The task is to find, among 11 crystals of space group F-43m, a crystal whose formation energy is -2.14 eV/atom to within 0.10 eV/atom. Each candidate is calculated separately using Quantum ESPRESSO with PBEsol.

The table below gives the mean nearest-neighbour distance of each candidate, as known from earlier calculations.

```
candidate   mean nearest-neighbour distance (Å)
NaPtRhBi                                  2.844
InBSBr4                                   2.528
BaSrTiPbO6                                2.157
KLiTaNbO6                                 2.138
KLaTiNbO6                                 2.128
ZnCrFeCo                                  2.496
CsKPtF6                                   2.201
BaLi4La                                   3.278
Ti4MnFeO8                                 1.977
TaNb5                                     2.834
Li2InAg                                   2.796
```

Earlier results for crystals of space group F-43m show that those with a larger mean nearest-neighbour distance mostly have a higher formation energy, and I used this to guide my choice.

Starting with BaSrTiPbO6, I get -2.48 eV/atom for the formation energy. The value is below the target. I therefore chose CsKPtF6, with its larger mean nearest-neighbour distance of 2.201 Å, and got -2.16 eV/atom. This crystal is the one that matches the target of -2.14 eV/atom, so the search is complete.